The following question is considered: at which biaxial strain in the (001) plane is a volume per atom of 7.851 Å³ obtained for Fe3CoB4 (Pm), within 0.008 Å³? It is answered by calculations with PET-OMat-S in UPET. The settings open to calculation are restricted to -2.25, -1.5, -0.75 and 0 %.

The starting point is -2.25 %, for which 7.739 Å³ is found. The value obtained so far is too low. Since stretching a crystal usually gives it more volume, the next run is made at -1.5 %, which gives 7.793 Å³.

From a straight line through the two most recent results, the target is expected at about -0.69 %. At -0.75 %, the closest setting available, 7.849 Å³ is obtained. This is within the tolerance, and the search ends.